Which of 14 films with (110) faces has an electron affinity of 3.923 eV, within 0.100 eV? The electron affinity is calculated for one candidate at a time with r2SCAN in VASP.

The candidates and their band gap, as found in earlier calculations, are as follows.

```
candidate,crystal structure,film,band gap (eV)
Cd3SeS2(110),Cmc2_1,6.3 Å,2.35
TiCoBi(110),half-Heusler,6.3 Å,0.15
InAs(110),zinc blende,17.2 Å,0.72
CdSiBi2(110),I-42d,9.2 Å,0.16
MgO(110),zinc blende,16.3 Å,3.59
ZnO(110),rock salt,15.1 Å,0.57
Si2N2O(110),Cmc2_1,18.9 Å,4.34
TiO2(110),rutile,13.0 Å,2.46
ZnS(110),zinc blende,11.4 Å,2.93
CuPN2(110),I-42d,7.7 Å,1.65
BN(110),zinc blende,7.6 Å,3.05
Ga2SeS(110),Pmn2_1,10.4 Å,1.75
CuCl(110),zinc blende,9.4 Å,1.46
Rb2Se(110),antifluorite,11.5 Å,2.01
```

The choice is guided by a trend seen in earlier results for films with (110) faces: those with a larger band gap mostly show a smaller electron affinity.

The search starts with TiCoBi(110), whose electron affinity comes out as 4.067 eV. The result is above the target. The next candidate, CdSiBi2(110), has a larger band gap of 0.16 eV and gives 4.212 eV. The result for CdSiBi2(110) moved away from the target, against the rule of thumb, so the band gap is not all that counts. The search continues. To bring the value down, a crystal with a larger band gap is chosen: ZnO(110), at 0.57 eV. It gives 4.703 eV. With ZnO(110), the value moved the wrong way despite the rule of thumb, showing that the band gap alone does not decide the outcome. The search continues from here. Since the value is too high, the search turns to a larger band gap, choosing CuCl(110) (1.46 eV). It gives 3.888 eV. That matches the target of 3.923 eV, and the search stops with this crystal.